Which share of Ge replaced by C gives GeSn (zinc blende) the wanted lattice parameter a?

The question here is at which share of Ge replaced by C the lattice parameter a of GeSn (zinc blende) reaches 5.425 Å, within 0.050 Å. Calculations with PBEsol in VASP answer it. One thing to be aware of is that the setting cannot be varied freely. Runs are possible at 0, 25, 50, 75 and 100 % and at no other values.

A first run at 75 % gives 5.308 Å. Too low so far. To see which way the value moves, a second run was made at 25 %, with the result 5.842 Å. With the target somewhere between 25 % and 75 %, the obvious next setting is 50 %. The result is 5.575 Å. No setting hits the target. The results for 50 % and 75 %, which are neighbours in the range, bracket 5.425 Å, but neither is within the tolerance. The closer of the two is 75 %, at 5.308 Å. A straight line between them reaches 5.425 Å at about 64 %.